In this section I try to find which of 12 crystals that contain aluminium has a Young's modulus of 260 GPa to within 10 GPa, calculating the Young's modulus of one candidate after another with RPBE in VASP 6.6.1.

The following table summarises the volume per atom of each candidate as known from earlier calculations.

<table>
<tr><th>candidate</th><th>structure</th><th>volume per atom (Å³)</th></tr>
<tr><td>AlP</td><td>zinc blende</td><td>21.234</td></tr>
<tr><td>AlRu</td><td>CsCl type</td><td>13.762</td></tr>
<tr><td>AlN</td><td>rock salt</td><td>8.562</td></tr>
<tr><td>Al2RhIr</td><td>P4/mmm</td><td>13.835</td></tr>
<tr><td>AlCo</td><td>CsCl type</td><td>11.848</td></tr>
<tr><td>Ba2TaAlO6</td><td>Fm-3m</td><td>13.390</td></tr>
<tr><td>Sc3AlN4</td><td>Pm-3m</td><td>11.146</td></tr>
<tr><td>Al4AsP3</td><td>P-43m</td><td>21.897</td></tr>
<tr><td>ScAl3N4</td><td>Pm-3m</td><td>9.552</td></tr>
<tr><td>ScAlN2</td><td>P4/mmm</td><td>10.401</td></tr>
<tr><td>Ga3AlAs4</td><td>P-43m</td><td>24.365</td></tr>
<tr><td>Al3As2P</td><td>I-4m2</td><td>23.065</td></tr>
</table>

Among crystals that contain aluminium, previous results suggest that when the volume per atom is larger, the Young's modulus is mostly lower, so this relation was used to select candidates. I started with Sc3AlN4, and its Young's modulus comes out as 357 GPa. The value is above the target, so the search moves to a candidate with a larger volume per atom. This is Al2RhIr, whose volume per atom is 13.835 Å³, and it gives 241 GPa. A linear estimate from the last two results places the target near a volume per atom of 13.395 Å³. Among the candidates left, Ba2TaAlO6 is closest at 13.390 Å³, and its result is 212 GPa. This does not fit the rule of thumb, since the result for Ba2TaAlO6 is further from the target, which means that more than the volume per atom is involved, and the search continues. Because the last result is too low, AlCo was taken next, as its volume per atom of 11.848 Å³ is smaller, and the calculation gives 261 GPa. That is within the tolerance, which identifies this crystal as the one being searched for.